# A search among crystals of space group C2/m that contain cobalt for a given formation energy

The task is to find, among 10 crystals of space group C2/m that contain cobalt, a crystal with a formation energy of −0.222 eV/atom, within 0.020 eV/atom. Candidates are calculated one at a time with MACE-MPA-0 in MACE.

Previously calculated values of volume per atom are as follows.

| candidate | volume per atom (Å³) |
|---|---|
| Al4Co3 | 14.36 |
| Co6Pd | 11.67 |
| CoNi4Si10 | 13.32 |
| CoIr | 12.91 |
| Co5Pd2 | 12.36 |
| Co3Cu | 11.20 |
| CoCu5 | 11.83 |
| Ta2Co3NiRu2 | 13.21 |
| Ti3Al2Co2 | 14.28 |
| Co7Cu | 11.05 |

Earlier results for crystals of space group C2/m that contain cobalt show that a larger volume per atom mostly comes with a lower formation energy. This trend guides the choice of candidates.

The first candidate is Co5Pd2, with a calculated formation energy of 0.054 eV/atom. With the result too high, the search turns to a larger volume per atom. Ti3Al2Co2, with 14.28 Å³, gives −0.352 eV/atom. A straight line through the last two results puts the target at a volume per atom of about 13.67 Å³. Of the remaining candidates, CoNi4Si10 comes nearest (13.32 Å³) and gives −0.395 eV/atom. For CoNi4Si10, the result departed from the target, in contrast to the expected trend. This shows that the volume per atom alone does not decide the result. The search continues. Since the value falls short of the target, a crystal with a smaller volume per atom is chosen next. This is CoIr, at 12.91 Å³, which gives 0.035 eV/atom. The linear estimate from the last two results is a volume per atom of about 13.16 Å³. Ta2Co3NiRu2, with 13.21 Å³, is the nearest remaining candidate. Its result is −0.212 eV/atom. The result agrees with the target of −0.222 eV/atom within the tolerance. The search ends with this crystal.